We look for the strain along [0001] under uniaxial stress at which CoPdSi4 (R-3m) has a mean nearest-neighbour distance of 2.3164 Å, within 0.0005 Å, and run PBEsol calculations in VASP 6.6.1 to find it. For this question, the data set offers runs at -3, -2, -1 and 0 % and nowhere else.

At 0 %, the first calculation yields 2.3237 Å. The value so far is too high. Since stretching a crystal usually moves its atoms apart, the search moves to -1 %, which gives 2.3195 Å.

From a linear estimate through the last two points, the target lies near -1.7 %. We take -2 %, the nearest setting, and get 2.3163 Å. The search stops at -2 %, where the value of 2.3163 Å meets the target of 2.3164 Å.